The aim was to find the pressure at which the change in volume per atom of MnS (wurtzite) reached -43.255 %, within 2.000 %. This was determined by calculations with PBEsol in VASP. Only the settings 1.5, 3, 4.5 and 6 GPa were accessible to the calculations.

A first calculation was carried out at 3 GPa and gave -6.505 %. The value was above the target. To establish the direction of change, a second run was made at 6 GPa, and it gave -42.485 %. This met the target of -43.255 % within the tolerance, and no further runs were made.